### Searching among crystals that contain niobium for a chosen formation energy

Here the search runs over 13 crystals that contain niobium: the aim is a formation energy of -0.64 eV/atom, within 0.10 eV/atom, and each candidate is calculated on its own with r2SCAN in VASP. For each candidate, the volume per atom has already been calculated. Those values are as follows.

| candidate | structure | volume per atom (Å³) |
|---|---|---|
| Ti2NbVO8 | Cm | 12.36 |
| Ta3Nb2WC6 | P-62m | 11.36 |
| Ta4NbV3C4 | Pm | 12.79 |
| ZrHfTi2NbN5 | Imm2 | 10.75 |
| NbGe2 | I4/mmm | 16.23 |
| LuYTaNbO8 | P2 | 12.07 |
| NbGe2Sb | R3m | 20.71 |
| Hf3Nb2C5 | I4/mmm | 11.99 |
| TaNbGa6 | P4/mmm | 15.60 |
| Nb2SbAsO10 | Pm | 12.96 |
| Nb2GeC | P6_3/mmc | 14.35 |
| BaLiTiNbO6 | F-43m | 12.46 |
| ZrTaNb2Si8 | C222 | 15.02 |

For crystals that contain niobium, past results indicate that the volume per atom and the formation energy tend to rise together. A larger volume per atom therefore points to a higher formation energy, which informs the next choice.

For TaNbGa6, the first crystal calculated, the formation energy is -0.28 eV/atom. Too high, so we turn to a smaller volume per atom, choosing ZrTaNb2Si8 (15.02 Å³), which gives -0.48 eV/atom. To bring the value down, the next choice has a smaller volume per atom: Nb2GeC, at 14.35 Å³, giving -0.63 eV/atom. This crystal is the one the search set out to find.